We search 8 crystals of space group P-42m that contain antimony for an elastic constant C33 of 80.9 GPa within 3.0 GPa, calculating each candidate separately with PET-OMAD-S in UPET 0.3.1. From earlier calculations, the formation energy of every candidate is known:

| candidate | formation energy (eV/atom) |
|---|---|
| Al4Bi2SbAs | -0.0479 |
| Al4SbAsP2 | -0.3790 |
| Al4SbAsN2 | -0.4691 |
| Al2GaSbN4 | -0.4640 |
| Ga4SbAs2P | -0.2555 |
| Al4SbAs2P | -0.3540 |
| Al6GaBSb8 | -0.0111 |
| In4SbAs2P | -0.1452 |

Among crystals of space group P-42m that contain antimony, a higher formation energy mostly goes with a lower elastic constant C33, according to earlier results. The search uses this to pick candidates.

The first candidate is Al2GaSbN4, with an elastic constant C33 of 197.7 GPa.

The result exceeds the target. We pick Al6GaBSb8, with a higher formation energy of -0.0111 eV/atom, and obtain 79.6 GPa.

This crystal meets the target, and the search ends.